For NaLaTi2O6 (Pmm2), I need the pressure that brings the change in volume per atom to −2.68 %, within 0.20 %. The runs use LDA in VASP 6.6.1. My choice is limited to 2.5, 5, 7.5 and 10 GPa.

The first run, at 5 GPa, gives −2.30 %. Too high, direction unknown. I try 2.5 GPa and get −1.20 %.

Further from the target than before. I switch sides and run 10 GPa, which gives −4.31 %. The results at 5 GPa and 10 GPa bracket the target. At 7.5 GPa, between them, I get −3.34 %. No setting meets the tolerance. The target lies between the results of 5 GPa and 7.5 GPa, but neither is close enough. The closer one is 5 GPa, with −2.30 %. A straight line between the two results reaches −2.68 % at about 5.9 GPa.